Using the unnamed code at the r2SCAN level, I search for the pressure that brings the density of Ti2SiGe (Pmmm) to 6.1 g/cm³, with a tolerance of 0.1 g/cm³. Only the settings 0, 5, 10 and 20 GPa could be computed, so the answer has to be chosen from among them.

My first run, at 0 GPa, gives 5.4 g/cm³. At this point my result was too low. It is known that pressure raises the density, so the next setting I chose was 10 GPa, and it yielded 5.8 g/cm³.

Drawing a straight line through the two most recent results, I place the target at about 17.5 GPa. The calculation at 20 GPa, the closest setting available, yields 6.1 g/cm³. This is close enough to 6.1 g/cm³ to meet the tolerance, and I stopped there.